**Finding the share of O replaced by F that gives SnO2 (Pbcn) a chosen maximum gap near the Fermi level**

The share of O replaced by F is varied until the maximum gap near the Fermi level of SnO2 (Pbcn), calculated with r2SCAN+D3(BJ) in the unnamed code, lies within 0.05 eV of 2.13 eV. The choice is limited to 0, 3.12, 6.25 and 12.5 %, since runs are possible only there.

A first run at 6.25 % yields 1.61 eV. Too low, but a single run gives no direction. A second run at 0 % gives 2.15 eV. The search therefore ends, since the result is within the tolerance. Between the runs, exactly 2.13 eV corresponds to about 0.23 %.